## Biaxial strain in the (0001) plane that gives GeO2 (P3_121) the wanted strain normal to the plane

The workflow varies the biaxial strain in the (0001) plane for GeO2 (P3_121). It stops when the calculated strain normal to the plane is within 0.10 % of -0.95 %. All runs use PBEsol in the unnamed plane-wave code. The available settings are limited to -3, -1.5, +1.5 and +3 %.

Run one uses +3 %. It yields -1.37 %.

The current value is too low. It is known that a crystal that is stretched in a plane usually gets thinner across it. The search therefore moves to +1.5 %, which gives -0.68 %. The search ends without a match. The settings +1.5 % and +3 % are adjacent, and their results bracket the target of -0.95 %. Neither is close enough. The nearest result is -0.68 %, from +1.5 %. Interpolating linearly between them gives about +2.1 %.